Matching a target effective electron mass within crystals of space group I-4m2

The question is which of 11 crystals of space group I-4m2 reaches an effective electron mass of 1.45 mₑ, within 0.06 mₑ. Each candidate is calculated in turn, with PBE in CP2K. Table: band gap for each candidate, from earlier calculations.

```
candidate    band gap (eV)
AlGa4As5             0.355
Si6PbC7              0.878
La2Zr3ZnO10          2.639
Al2GaSb3             0.594
Al2InSbAs2           0.481
TaInSi2O8            3.486
LaTaGe2O8            2.896
HfGeO4               2.608
Lu2VAsO8             3.362
Zn5Se3S2             1.332
LaV2BiO8             3.015
```

The choice uses a trend seen before in crystals of space group I-4m2. Crystals of this kind with a larger band gap mostly have a larger effective electron mass. AlGa4As5 is calculated first. The effective electron mass is 0.02 mₑ. Too low. So the next candidate has a larger band gap. This is La2Zr3ZnO10, at 2.639 eV. Result: 0.61 mₑ. This is too low. The next choice is TaInSi2O8, whose band gap is larger, at 3.486 eV. It gives 1.48 mₑ. This crystal meets the target. The search is complete.